Locating a given mean nearest-neighbour distance among crystals of 5 elements

The aim is to identify, among 11 crystals of 5 elements, a crystal whose mean nearest-neighbour distance is 2.99 Å to within 0.03 Å. Candidates are calculated one after another with PET-OMat-S using UPET 0.3.1.

The candidates and their known mean atomic mass are as follows.

```
candidate             mean atomic mass (u)
Co2Pd2BiSbAs2 (Pmm2)                   101
VMnFe2Co2Si2 (P-4m2)                    49
MgScGaSnN4 (Pm)                         39
Sc2Al6Ga3InP12 (P1)                     39
Cu2AuAsSe2S2 (Cmm2)                     78
ZnCdSiGeO6 (R3)                         37
ZnBeCd3Te4Se (C222)                    100
CsRbHgPdI6 (I-4m2)                     129
Al2Cu2SbPCl2 (C2)                       51
Al2Ga3Sb2As2P (Cm)                      69
MgZn3Si2Ge2N8 (P1)                      33
```

Earlier results for crystals of 5 elements show that those with a higher mean atomic mass mostly have a larger mean nearest-neighbour distance. This guides the choice of the next candidate.

1. Calculated first, ZnBeCd3Te4Se has a mean nearest-neighbour distance of 2.61 Å.
2. Too low, so the search moves to a higher mean atomic mass. CsRbHgPdI6, with 129 u, gives 3.00 Å.

This value lies within the tolerance, which identifies the crystal sought. The search stops after two runs.